# Choosing the share of K replaced by Na at which CsK3 (P4/mmm) attains a required volume per atom

This section looks for the share of K replaced by Na at which the volume per atom of CsK3 (P4/mmm) comes to 53.634 Å³ (to within 1.000 Å³). The calculations use PBE+D3(BJ) in CP2K. The choice of settings is limited to 0, 33.3, 66.7 and 100 %, and no further values can be calculated.

Starting at 0 %, we obtain 78.839 Å³. With the first setting already at the limit of the range and its result too high, every remaining candidate lies on one side. Next in line is 66.7 %, with a result of 57.754 Å³. That was a move in the right direction, though not a large enough one. Going further, to 100 %, gives 50.448 Å³. The target of 53.634 Å³ lies between the results for 66.7 % and 100 %, which are neighbouring settings, yet neither result falls within the tolerance. The closer of the two is 100 %, with 50.448 Å³. A straight line between the two results reaches the target at about 85 %.

Below, the runs just described are listed in the order in which they took place.

| share replaced (%) | volume per atom (Å³) |
|---|---|
| 0 | 78.839 |
| 66.7 | 57.754 |
| 100 | 50.448 |